The search covers 11 crystals that contain lead. Its aim is a volume per atom of 25.84 Å³, within 0.30 Å³. Each step is one calculation with r2SCAN in VASP. Already known for all candidates is the mean atomic mass. It appears in the table.

\begin{tabular}{lrr}
\hline
candidate & structure & mean atomic mass (u) \\
\hline
BeCdSnPbAs4 & I-4 & 93.38 \\
PbH2 & P4\_12\_12 & 69.74 \\
HgPbTe2 & P3m1 & 165.75 \\
La3Pb & Cu3Au type & 155.98 \\
Pb4Te2SeS & Pm & 149.38 \\
Cd3Pb9Te6SeS5 & Cm & 133.62 \\
MgPbSe2 & R-3m & 97.36 \\
HgSnPbSe3 & P3m1 & 127.24 \\
CdSnPb & Fmmm & 146.11 \\
ZnPbTeS & R3m & 108.06 \\
MgPb2Se2S & P3m1 & 104.78 \\
\hline
\end{tabular}

The choice of candidate follows a rule for crystals that contain lead. In earlier results, a higher mean atomic mass mostly came with a larger volume per atom.

First, CdSnPb is calculated. It gives 27.47 Å³. The target is lower. Hence Cd3Pb9Te6SeS5 is tried, whose mean atomic mass is lower at 133.62 u. Its value is 29.17 Å³. The calculation for Cd3Pb9Te6SeS5 did not bring the target closer. Clearly the mean atomic mass does not decide alone. The search continues. Since the result is too high, the next candidate should have a lower mean atomic mass. We take HgSnPbSe3 (127.24 u) and get 26.73 Å³. This is above the target. The next candidate should have a lower mean atomic mass. The choice is ZnPbTeS (108.06 u), which gives 30.83 Å³. The step to ZnPbTeS went the wrong way. The rule of thumb does not always hold. The mean atomic mass is one factor among others. Since the result is too high, BeCdSnPbAs4 is chosen next for its lower mean atomic mass of 93.38 u. It yields 25.76 Å³. This crystal meets the target of 25.84 Å³. The search ends here.